I want to find which of the 11 crystals of space group Pmm2 reaches a Young's modulus of 284.6 GPa, within 4.0 GPa. To answer this I calculate one candidate at a time with PET-MAD-S 1.6 in UPET.

For each candidate, the mean nearest-neighbour distance is known from earlier calculations:

\begin{tabular}{lr}
\hline
candidate & mean nearest-neighbour distance (Å) \\
\hline
CuAg5Bi2 & 2.84 \\
Sr2Li2AsP & 2.75 \\
Al3Ga3AsP5 & 2.37 \\
AlBSbAs & 2.28 \\
TiWGe2 & 2.66 \\
GaIn3Sb4 & 2.75 \\
B4SbAsP2 & 2.03 \\
AlGaIn2SbAs3 & 2.55 \\
AlGa5As4P2 & 2.42 \\
ZnAg6Sn & 2.87 \\
GaInBiAs & 2.62 \\
\hline
\end{tabular}

Earlier results for crystals of space group Pmm2 show that those with a larger mean nearest-neighbour distance mostly have a lower Young's modulus. This relation guides the choice among the candidates.

1. Starting with GaIn3Sb4, I obtain a Young's modulus of 57.8 GPa.
2. Below the target, so next comes B4SbAsP2, whose mean nearest-neighbour distance is smaller at 2.03 Å. It gives 287.0 GPa.

That matches the target of 284.6 GPa, and the search ends after two runs.